We search 14 crystals of space group P4/mmm for a mean nearest-neighbour distance of 2.520 Å, within 0.040 Å, calculating one candidate after another with PBE as implemented in the unnamed plane-wave code. We already know the mean atomic mass of each candidate, collected in the table below.

| candidate | mean atomic mass (u) |
|---|---|
| ZrTiC2 | 40.78 |
| Y2CoSn8 | 107.86 |
| CaZr2SnO6 | 43.72 |
| Sr2HfRuO6 | 55.08 |
| KYCr2O6 | 32.80 |
| SnPb3Te3Se | 150.26 |
| ScGa5Co | 64.64 |
| Sn2TeS | 99.27 |
| Na2Hf2O5 | 53.66 |
| NbAlCo2 | 59.44 |
| AlRu2Ge | 75.44 |
| HfTaC2 | 95.87 |
| Ba4ZrHfPb2O12 | 71.27 |
| Na4Ca2CS2 | 27.58 |

The choice is guided by earlier results for crystals of space group P4/mmm: those whose mean atomic mass is higher mostly have a mean nearest-neighbour distance that is larger.

1. The search opens with ZrTiC2, and its mean nearest-neighbour distance is 2.265 Å.
2. The value falls short, so we move to ScGa5Co, with a higher mean atomic mass of 64.64 u, and obtain 2.576 Å.
3. From a linear estimate based on the last two results, the target lies at a mean atomic mass of about 60.34 u. Among those left, NbAlCo2 is nearest (59.44 u) and gives 2.525 Å.

This crystal fits the target of 2.520 Å, which ends the search.